### Uniaxial stress of ZnO (wurtzite) as a function of strain along [1-100] under uniaxial stress

Target: a uniaxial stress of 2.2 GPa ± 0.2 GPa for ZnO (wurtzite). Parameter varied: strain along [1-100] under uniaxial stress. Method: PBE+U, VASP 6.6.1. Calculations can be carried out at the following settings only: -1.6, -0.8, +0.8 and +1.6 %.

Run 1, at -0.8 %, gives -1.1 GPa. The current result is too low. It is known that more stretching needs more tensile stress, so the search moves to +1.6 %, where the value is 2.1 GPa. The result agrees with the target of 2.2 GPa to within the tolerance, so the search is complete after two runs.